Calculations with PBEsol in Quantum ESPRESSO are used to find, among 11 crystals that contain niobium, one whose density is 4.748 g/cm³ within 0.200 g/cm³. Candidates are taken one at a time. Each candidate is listed below together with its mean atomic mass, which is already known.

| candidate | structure | mean atomic mass (u) |
|---|---|---|
| Nb3Cu4 | I4/mmm | 76.13 |
| NbIrSi | Pnma | 104.40 |
| SrLi2Nb2O7 | I4/mmm | 33.28 |
| Zr4Nb2CN5 | Pm | 52.73 |
| NbAl6W | P4/mmm | 54.83 |
| NbAl6W | Cmmm | 54.83 |
| Zr2Nb3C2N3 | R3m | 52.72 |
| Nb3CN2 | P6_322 | 53.12 |
| NbV2Si6 | C222 | 40.37 |
| TiTa2NbB4 | P2/m | 68.24 |
| TaNb5N6 | P-62m | 60.79 |

The choice is guided by earlier results for crystals that contain niobium: within that group, those with a higher mean atomic mass mostly show a higher density.

Beginning with TiTa2NbB4, the result is 9.660 g/cm³.

Too high, so the search moves to a lower mean atomic mass. SrLi2Nb2O7, at 33.28 u, yields 4.726 g/cm³.

The search therefore ends here, after two runs, with this crystal as the answer.